The task is to identify which of 12 crystals of space group I4/m that contain oxygen has a density within 0.10 g/cm³ of 6.52 g/cm³, calculating the density with PBEsol in VASP for one candidate at a time.

The mean atomic mass of each candidate, known beforehand, is listed here.

\begin{tabular}{lr}
\hline
candidate & mean atomic mass (u) \\
\hline
Sr2NiSeO6 & 40.9 \\
Ba2WPbO6 & 76.2 \\
Sr2CuWO6 & 51.9 \\
Sr2ScNbO6 & 40.9 \\
ZrTiPb2O6 & 64.9 \\
La2GaRuO6 & 54.5 \\
ZrSnPb2O6 & 72.0 \\
Sr2NiMoO6 & 42.6 \\
Sr2MgReO6 & 48.2 \\
ZrO2 & 41.1 \\
Ba2NbBiO6 & 67.3 \\
NbPbO3 & 69.6 \\
\hline
\end{tabular}

Within crystals of space group I4/m that contain oxygen, earlier results link a higher mean atomic mass to a higher density in most cases. Candidates are chosen with this in mind.

The search begins with Ba2NbBiO6, which gives 7.22 g/cm³.

Too high. Next is La2GaRuO6, whose mean atomic mass is lower at 54.5 u. Result: 7.60 g/cm³.

The result for La2GaRuO6 moved away from the target, against the rule of thumb, so the mean atomic mass is not all that counts. The search continues. Since the value is above the target, the next candidate has a lower mean atomic mass: Sr2NiMoO6 at 42.6 u, giving 5.94 g/cm³.

The last two results, on a straight line, place the target near a mean atomic mass of 46.8 u. We take Sr2MgReO6, the closest of the rest at 48.2 u, and obtain 6.55 g/cm³.

This crystal meets the target of 6.52 g/cm³, and the search stops here.